The goal is a band gap of 1.7 eV, within 0.1 eV. The candidates are 10 films that contain aluminium. We compute them one by one using PBEsol in VASP. Here is the mean nearest-neighbour distance of each candidate. We know these from earlier calculations.

| candidate | crystal structure | film | mean nearest-neighbour distance (Å) |
|---|---|---|---|
| AlGa2In2P5(11-20) | R3m | 7.9 Å | 2.3725 |
| ZnAlPd4(100) | Pmn2_1 | 4.1 Å | 2.5158 |
| Al4SbAs3(010) | Cm | 4.1 Å | 2.4329 |
| AlGaO3(11-20) | R3c | 9.8 Å | 1.8566 |
| Mn2AlCu(110) | Pmmm | 4.3 Å | 2.5121 |
| Al7Ga2Pt6(10-10) | – | 11 Å, Ga at the surface | 2.4800 |
| Al5InAs6(010) | Cm | 12.2 Å | 2.4591 |
| AlGaInN3(11-20) | P3m1 | 6.1 Å | 1.9762 |
| LiAl3(111) | Cu3Au type | 6.9 Å | 2.8063 |
| AlGa3AsP3(11-20) | R3m | 3.9 Å | 2.3048 |

We can lean on earlier results for films that contain aluminium. In those, the band gap is mostly smaller where the mean nearest-neighbour distance is larger. So we pick candidates with that in mind.

Take AlGa2In2P5(11-20) first. It gives 1.2 eV. The result is too low, so the next mean nearest-neighbour distance should be smaller. AlGa3AsP3(11-20) has 2.3048 Å. It gives 1.8 eV. This is close enough to 1.7 eV. So this crystal is the one we wanted.